Among 10 crystals that contain titanium, the aim is to find one whose maximum zone-centre phonon frequency without LO shift is 709.3 cm⁻¹, within 20.0 cm⁻¹. Each candidate is calculated in turn with PET-OMAD-S using UPET. The candidates and their mean nearest-neighbour distance, as found in earlier calculations, are as follows.

| candidate | mean nearest-neighbour distance (Å) |
|---|---|
| TiCu6W (Pmm2) | 2.5213 |
| TiAgIr2 (P4/mmm) | 2.7171 |
| TiCuRuW (P4mm) | 2.5814 |
| HfTi3WC5 (R3m) | 2.1718 |
| HfTi3C2N2 (Pmm2) | 2.1368 |
| Ti3Mo3Si4 (Amm2) | 2.4649 |
| Ti3Si5C8 (P-4) | 1.9213 |
| TiV2N (P4/nmm) | 2.1117 |
| TiAl3 (I4/mmm) | 2.7001 |
| TiNbGe4 (F222) | 2.6242 |

In earlier results for crystals that contain titanium, mean nearest-neighbour distance and maximum zone-centre phonon frequency without LO shift have mostly moved in opposite directions, a larger mean nearest-neighbour distance going with a lower maximum zone-centre phonon frequency without LO shift. This helps decide which candidate to try.

1. The first candidate is TiAl3, with a maximum zone-centre phonon frequency without LO shift of 334.1 cm⁻¹.
2. Since the value is too low, the search turns to a smaller mean nearest-neighbour distance, choosing HfTi3WC5 (2.1718 Å). It gives 712.0 cm⁻¹.

This is the crystal the search was looking for, found after two runs.